At which biaxial strain in the (010) plane does the band gap of ZrO2 (Pca2_1) reach 3.757 eV, within 0.010 eV? We answer this with PBEsol calculations in VASP. Calculations are available only at -3, -1.5, 0, +1.5 and +3 %.

The first run, at -3 %, gives 3.927 eV. The first run, at an extreme setting, gave a value too high, so only settings on one side remain. -1.5 % is next and gives 3.877 eV. A straight line through the last two runs reaches the target at about +2.1 %. The nearest available setting, +1.5 %, gives 3.753 eV. This is within tolerance of the target, and no further runs are needed.